## Finding the biaxial strain in the (010) plane that gives TaNbMo2S8 (Imm2) a target volume per atom

The goal is the biaxial strain in the (010) plane that brings the volume per atom of TaNbMo2S8 (Imm2) to 17.76 Å³, within 0.05 Å³. We calculate with GFN1-xTB in tblite. The data set contains runs at -1, 0, +1 and +2 % only.

The search begins at +1 %, which gives 17.48 Å³. Because the value is too low and stretching a crystal usually gives it more volume, the search chooses +2 % next. That run returns 17.78 Å³. This value falls within the tolerance of the target, so the search ends here after two runs. Interpolating the results, we estimate that exactly 17.76 Å³ occurs at about +1.93 %.